The task was to find which of 12 crystals that contain nickel has a density of 8.9 g/cm³, within 0.3 g/cm³. The density was calculated for one candidate at a time with MACE-MPA-0 in MACE.

The mean atomic mass was known for each candidate in advance:

```
candidate,mean atomic mass (u)
Ni2AuSn (P4_2/mmc),108
Ca2Ni6P5 (I4/mmm),45
NiRu (P4/mmm),80
VNiPt (Pmmm),102
Ni2Ir7 (P-31m),163
In2NiAg (P2/m),99
Co2NiCu (P-6m2),60
NbNi4 (I4/m),66
TiTaAl3Co6Ni (Pmm2),60
Mn2FeNi (P4/mmm),56
NiO (rock salt),37
Ni7Pt (Fm-3m),76
```

Previous results for crystals that contain nickel had shown that a higher mean atomic mass was mostly accompanied by a higher density, and the next pick was based on this.

A first calculation for NiO returned 6.5 g/cm³. Since the value fell short of the target, Co2NiCu was chosen for its higher mean atomic mass of 60 u. The result was 8.9 g/cm³. The requirement was met, and no further crystals were examined.